# Search among point defects in crystals that contain nickel for a given defect formation energy

Among 12 point defects in crystals that contain nickel, one is sought whose defect formation energy lies within 0.10 eV of 1.49 eV. Each candidate is calculated in turn with PBEsol in Quantum ESPRESSO. The outward shift of the neighbours of each candidate is known from earlier calculations and is listed below.

| candidate | crystal structure | defect | mean outward shift of neighbours (Å) |
|---|---|---|---|
| Ti2Ni | antifluorite | Ti vacancy, cell of 23 atoms | 0.1 |
| CoNi3Pd4 | R-3m | Ni-on-Co antisite, cell of 32 atoms | 0.0 |
| NiMoSi | half-Heusler | Ni vacancy, cell of 23 atoms | −0.2 |
| TiNiSi2 | P4/mmm | Ni vacancy, cell of 31 atoms | 0.0 |
| Zr2NiPdSn2 | R3m | Sn-on-Ni antisite, cell of 24 atoms | 0.2 |
| Ni6SiGe | P4/mmm | Ni-on-Ge antisite, cell of 32 atoms | 0.0 |
| LaMgNi4 | F-43m | Mg vacancy, cell of 23 atoms | 0.0 |
| FeNi2Pd | P4/mmm | Ni-on-Pd antisite, cell of 32 atoms | 0.0 |
| AlNiCu | P3m1 | Ni-on-Al antisite, cell of 27 atoms | 0.0 |
| Al3Ni2Cu | P4mm | Cu-on-Al antisite (next to 8 Al, 1 Cu and 5 Ni), cell of 24 atoms | 0.0 |
| Ni2AuSn | Heusler | Au vacancy, cell of 31 atoms | 0.0 |
| CoNi | R-3m | Ni-on-Co antisite, cell of 32 atoms | 0.0 |

Among point defects in crystals that contain nickel, earlier calculations indicate that a larger outward shift of the neighbours usually goes with a higher defect formation energy, and the search is guided accordingly.

The calculation of the Ni vacancy in TiNiSi2, as first candidate, yields 1.09 eV. The result falls short of the target. The next candidate therefore has a larger outward shift of the neighbours: the Ti vacancy in Ti2Ni (0.1 Å), which gives 1.46 eV. The search stops at the Ti vacancy in Ti2Ni, whose result of 1.46 eV meets the target. Total: two runs.